**Searching gallium-doped crystals that contain carbon for a target maximum gap near the Fermi level**

The question is which of 11 gallium-doped crystals that contain carbon has a maximum gap near the Fermi level of 1.31 eV. A tolerance of 0.20 eV is allowed. Each candidate is calculated one at a time with PBEsol in VASP. Each candidate's change in volume per atom was calculated before. The values are listed here.

```
candidate  crystal structure                      defect  change in volume (%)
MnCO3                   R-3c  Ga-doped, cell of 40 atoms                  0.91
Al2CS                   P3m1  Ga-doped, cell of 36 atoms                  0.09
Si2PbC3                 P3m1  Ga-doped, cell of 36 atoms                  0.89
Si3Sn2C5                 R3m  Ga-doped, cell of 30 atoms                  1.00
CaMgC2O6                 R-3  Ga-doped, cell of 40 atoms                  2.81
Na2MgC2O6                R-3  Ga-doped, cell of 44 atoms                  3.91
SnC                     P3m1  Ga-doped, cell of 30 atoms                 -1.50
Sr2SiCN4                C2/m  Ga-doped, cell of 32 atoms                  1.44
ZrC                   P6_3mc  Ga-doped, cell of 36 atoms                 -1.06
SiPbC2                  P3m1  Ga-doped, cell of 36 atoms                  0.74
C                       Ia-3  Ga-doped, cell of 32 atoms                  5.64
```

The choice rests on earlier results for gallium-doped crystals that contain carbon. There, a larger change in volume per atom mostly comes with a larger maximum gap near the Fermi level.

1. First candidate: Ga-doped SiPbC2, with a maximum gap near the Fermi level of 0.34 eV.
2. Too low. The next candidate needs a larger change in volume per atom. We take Ga-doped Sr2SiCN4, at 1.44 %. The result is 1.28 eV.

This crystal fits. The search is complete after two runs.